The maximum zone-centre phonon frequency without LO shift of InN (zinc blende) is to be brought to 431.0 cm⁻¹, within 0.6 cm⁻¹, by adjusting the biaxial strain in the (111) plane. Each run is a PBE calculation in VASP 6.6.1. The settings open to calculation are restricted to 0, +1, +2 and +3 %.

The first calculation, at +3 %, yields 418.8 cm⁻¹. The search began at the end of the range. That first value was too low. So the remaining settings all lie on one side. Next comes +1 %, which gives 426.2 cm⁻¹. From the last two runs, a linear estimate puts the target at about -0.3 %. At 0 %, the nearest setting to this, the result is 431.3 cm⁻¹. The result meets the target within the tolerance, and the search stops here, after three runs.